The question addressed here is what biaxial strain in the (100) plane gives BaTiO3 (P4mm) a minimum direct gap of 3.661 eV, to within 0.010 eV. Each step is a calculation with HSEsol, carried out in VASP. Structures were taken as relaxed with PBEsol prior to the calculations reported here. The available settings are limited to -1.5, -0.75, 0, +0.75 and +1.5 %.

Starting at 0 %, the value obtained is 3.583 eV.
The result is under the target, but one run alone gives no direction. At +0.75 %, the value is 3.622 eV.
Drawing a straight line through the last two results puts the target near +1.50 %. At +1.5 %, the nearest setting available, the value is 3.655 eV.
This meets the target within the tolerance, and the search finished after three runs.